### Picking out one of the crystals that contain nickel by its shear modulus

Which of these 12 crystals that contain nickel has a shear modulus of 35.68 GPa, within 1.00 GPa? We find out by calculating shear modulus for one candidate after another with EAM in LAMMPS.

From earlier calculations we already know the volume per atom for every candidate. The table lists them.

| candidate | structure | volume per atom (Å³) |
|---|---|---|
| Fe3Ni5Pt4 | Amm2 | 12.0 |
| Co2NiPt3 | Cmmm | 12.8 |
| CoNi3Pd4 | R-3m | 13.2 |
| Fe2Co3Ni3Pd | P31m | 11.7 |
| Ni2AgAu | Pmm2 | 14.4 |
| Ta2Ni | I4/mcm | 15.4 |
| Fe6Co6NiPt | P4mm | 11.5 |
| Fe6Co2Ni3Pt | Pm | 11.4 |
| Fe2CoNi | P3m1 | 11.3 |
| NiAg3 | Pmm2 | 15.9 |
| FeNi7 | C2/m | 11.0 |
| Co6NiPt | P-6m2 | 11.4 |

So to pick the next candidate, we lean on what earlier results show for crystals that contain nickel: those with a larger volume per atom mostly have a lower shear modulus.

Our first calculation is for CoNi3Pd4, and it gives 52.76 GPa.

Too high. Next is Ta2Ni, whose volume per atom is larger at 15.4 Å³, and it gives 50.54 GPa.

The value being too high, the search turns to NiAg3, which has a larger volume per atom (15.9 Å³). Its calculated value is 35.65 GPa.

This crystal fits, and the search ends after three runs.